We wanted to find the pressure at which Si2GeSn (P3m1) had a lattice parameter a of 4.0880 Å, give or take 0.0040 Å. For that we ran MACE-MPA-0 in MACE 0.3.16. Only the settings 0, 1, 2 and 4 GPa are admissible for the calculations.

The first run, at 2 GPa, gave 4.0445 Å. Since pressure usually shortens the lattice parameters, and our value was too low, we went to 1 GPa next. It came out at 4.0657 Å. A straight line through the last two runs reached the target at about −0.1 GPa. The nearest setting available was 0 GPa, and it gave 4.0882 Å. That was within the tolerance, so we stopped there.

Here are all the runs we just went through, in the order we did them.

```
pressure (GPa)   a (Å)
2               4.0445
1               4.0657
0               4.0882
```